**Selecting one of the single layers by its ionisation energy**

Out of 9 single layers we seek one whose ionisation energy is 7.0 eV to within 0.1 eV, computing the ionisation energy for one candidate at a time with SCAN in VASP. The table below summarises the band gap for each candidate, taken from earlier calculations.

```
candidate  band gap (eV)
HfIN               1.150
SnCl2              2.655
SnO                2.456
MgAl2S4            2.542
GeBi2Te4           1.079
BiSbTe2S           0.915
Sb2Te3             0.788
CaAl2S4            2.334
BeAl2S4            2.225
```

The choice of candidates is guided by a trend seen in earlier results for single layers: where the band gap is larger, the ionisation energy is mostly higher as well. GeBi2Te4 is calculated first, and its ionisation energy is 5.3 eV. Because the last result falls short of the target, MgAl2S4 is taken next for its larger band gap of 2.542 eV. Its result is 5.6 eV. The value is too low, so the search turns to a larger band gap: SnCl2, at 2.655 eV, gives 7.0 eV. With this the search is complete. This crystal meets the target of 7.0 eV within the tolerance.